## Search over biaxial strain in the (0001) plane for the target density of TiSe2 (CdI2 type)

For TiSe2 (CdI2 type), we vary the biaxial strain in the (0001) plane and calculate the density with LDA in CP2K until it meets 5.423 g/cm³, within 0.010 g/cm³. For this question, the workflow performs runs at 0, +1, +2 and +3 % and at no intermediate setting.

We start at 0 % and obtain 5.668 g/cm³. The value so far is too high. Since stretching a crystal usually lowers its density, the search moves to +2 %, which gives 5.504 g/cm³. The last two runs, joined by a straight line, point to roughly +3.0 %. At +3 %, the nearest available setting, the result is 5.426 g/cm³. With 5.426 g/cm³ at +3 %, the result falls within tolerance, and the search stops after three runs.